This search aims to identify, among 12 films with (11-20) faces that contain sulfur, one whose ionisation energy equals 4.42 eV within 0.06 eV. The ionisation energy of each candidate is computed individually with PBEsol in VASP 6.6.1.

The mean nearest-neighbour distance of each candidate is known from earlier calculations and is listed below.

| candidate | crystal structure | film | mean nearest-neighbour distance (Å) |
|---|---|---|---|
| Zn3Cd2Se2S3(11-20) | R3m | 8.0 Å | 2.3420 |
| MgZnHgS3(11-20) | P3m1 | 7.9 Å | 2.3560 |
| NaYbS2(11-20) | R-3m | 5.8 Å | 2.6315 |
| KInS2(11-20) | R-3m | 5.8 Å | 2.6488 |
| Zn3Te2S(11-20) | P3m1 | 8.3 Å | 2.4336 |
| SnPb4Se3S2(11-20) | R-3m | 8.5 Å | 2.7528 |
| ZnCdHgS3(11-20) | P3m1 | 6.0 Å | 2.3790 |
| Cd2SeS(11-20) | R3m | 4.2 Å | 2.4844 |
| LiYS2(11-20) | R-3m | 7.7 Å | 2.4831 |
| Sn2Pb3Se4S(11-20) | R3m | 4.2 Å | 2.7319 |
| MgCdTeS(11-20) | – | 8 Å, Te at the surface | 2.5044 |
| Cd2Pb3Te2S3(11-20) | R3m | 4.2 Å | 2.6590 |

Among films with (11-20) faces that contain sulfur, earlier results indicate that a larger mean nearest-neighbour distance mostly goes with a lower ionisation energy. The search uses this as a guide. Beginning with Cd2Pb3Te2S3(11-20), the calculation yields an ionisation energy of 5.00 eV. As the value is too high, a candidate with a larger mean nearest-neighbour distance is selected, namely SnPb4Se3S2(11-20), with 2.7528 Å. Its result is 4.43 eV. This satisfies the tolerance, so the crystal is the one sought. The search required two runs in total.